# Finding the biaxial strain in the (001) plane at which KLaZrTiO6 (I-4) reaches a target minimum direct gap

Here is how I found the biaxial strain in the (001) plane at which KLaZrTiO6 (I-4) has a minimum direct gap of 3.423 eV, to within 0.020 eV. All runs were done with LAK in VASP. The crystal structures themselves had been relaxed beforehand with r2SCAN. I should add that I can only run the calculations at -1.5, 0, +1.5 and +3 % and at nothing in between.

I started at +1.5 % and got 3.117 eV. The value was too low. A single run says nothing about the direction, so the second run went to -1.5 %, where the result was 3.411 eV. Since this lies within the tolerance, the search was complete after two runs.